Selecting one of the films with (100) faces by its electron affinity

We have 8 films with (100) faces. We want one whose electron affinity is 4.334 eV, give or take 0.070 eV. The electron affinity comes from PBE calculations in Quantum ESPRESSO 7.5, one crystal after another. Earlier calculations give the band gap of each candidate:

| candidate | crystal structure | film | band gap (eV) |
|---|---|---|---|
| Mg5Te2S3(100) | I-4m2 | 4.3 Å | 1.817 |
| ZrSO(100) | P4/nmm | 14.4 Å | 1.295 |
| Zn4CdS5(100) | I-4m2 | 5.9 Å | 2.001 |
| Zr2SiSnO8(100) | I-4m2 | 3.4 Å | 2.317 |
| ZrTiO4(100) | C2/m | 10.3 Å | 1.980 |
| Al3AsP2(100) | Pmn2_1 | 7.9 Å | 1.333 |
| LaLuO3(100) | Pnma | 9.0 Å | 3.151 |
| SrI2(100) | Pnma | 12.6 Å | 3.876 |

Among films with (100) faces, earlier results link band gap and electron affinity: those with a larger band gap mostly have a smaller electron affinity. This helps us pick. The search begins with SrI2(100), which gives 2.436 eV. This is too low. So the next crystal should have a smaller band gap. We take Zn4CdS5(100), with band gap 2.001 eV. It gives 3.843 eV. From a straight line through the two most recent points, a band gap of about 1.347 eV is expected to meet the target. Among those left, Al3AsP2(100) (1.333 eV) is nearest, and its result is 4.295 eV. So this is the crystal we were looking for.